The target is a minimum direct gap of 0.603 eV (within 0.009 eV) for MgHgTeSe (R3m). Calculations with r2SCAN in VASP 6.6.1 locate the required strain along [1-100] under uniaxial stress. Runs are available at -4.5, -3, -1.5 and 0 % and at no intermediate values.

Initially, at 0 %, the value is 0.659 eV. An initial calculation at the limit of the range gave a value above the target. Only settings in one direction are therefore left, and -3 % follows with 0.534 eV.

From a straight line through the two latest results, the target lies near -1.3 %. We use -1.5 %, the closest setting, and obtain 0.598 eV. Agreement with the target of 0.603 eV is within the tolerance, which concludes the search after three runs.